For Pt (fcc), the pressure is to be found at which the Drude plasma energy comes to 8.860 eV, with a tolerance of 0.010 eV. The runs are done with PBEsol in GPAW 26.7.0. Runs can be performed at the following settings only: 0, 1.5, 3, 4.5 and 6 GPa.

The search is started at 0 GPa, where 8.811 eV results. Too low a value was returned by the first run, made at an extreme setting. This left settings on a single side, of which 3 GPa was taken next. It gave 8.915 eV.

A straight line through the last two runs reaches the target at about 1.4 GPa. The nearest available setting, 1.5 GPa, gives 8.862 eV. Since the tolerance is satisfied, the search stops at this point, after three runs.